Setting the biaxial strain in the (0001) plane to reach a target strain normal to the plane in MoTe2 (P6_3/mmc)

The aim was a strain normal to the plane of −0.558 % for MoTe2 (P6_3/mmc), within 0.100 %, by varying the biaxial strain in the (0001) plane. Calculations used rev-vdW-DF2 in VASP. Only -2, -1, +1 and +2 % are available as settings for the runs.

A first calculation at +2 % yields −1.037 %. It is known that a crystal that is stretched in a plane usually gets thinner across it. The result so far was too low, so the next setting was −1 %. This gave 0.521 %.

The linear estimate is +1.1 %. The nearest setting we can use is +1 %. It gives −0.519 %. This lies within the tolerance, which ends the search after three runs.